The biaxial strain in the (001) plane at which CdFe2O4 (I4_1/amd) attains a prescribed maximum atomic spin moment

This section determines, by calculation with PBEsol in Quantum ESPRESSO, the biaxial strain in the (001) plane that gives CdFe2O4 (I4_1/amd) a maximum atomic spin moment of 3.461 μB to within 0.007 μB. At settings other than -2, -1, 0, +1 and +2 %, no runs could be done.

The calculation at 0 % serves as a starting point and gives 3.539 μB.

The result exceeds the target, and one run alone does not show which way the setting should change. A second run at -1 % gives 3.504 μB.

A straight line through the last two runs reaches the target at about -2.2 %. The nearest available setting is -2 %, which gives 3.456 μB.

The result therefore agrees with the target of 3.461 μB within the tolerance, and no further run is needed.

The runs are summarized below in the order in which they were performed.

| strain (%) | max. spin moment of an atom (μB) |
|---|---|
| 0 | 3.539 |
| -1 | 3.504 |
| -2 | 3.456 |